The aim is to find the pressure at which ZrIr2 (cubic Laves) has a shortest interatomic distance of 2.568 Å, to within 0.002 Å. Calculations were performed with PBEsol using the unnamed code. The search is restricted to the computed settings, namely -2, -1, 0, 0.3, 0.7, 1.5, 3, 5, 7.5 and 10 GPa.

At 0 GPa, the initial calculation yields 2.597 Å. As pressure usually brings the atoms closer together, and the value obtained so far was too high, the search continued with 0.3 GPa. The result was 2.596 Å. From the last two points, a linear estimate puts the target at roughly 8.70 GPa. The nearest setting is 7.5 GPa, where the result is 2.575 Å. A straight line through the last two runs reaches the target at about 9.90 GPa. The nearest available setting is 10 GPa, which gives 2.568 Å. The result is close enough to 2.568 Å, so no further runs are needed. The search took four runs.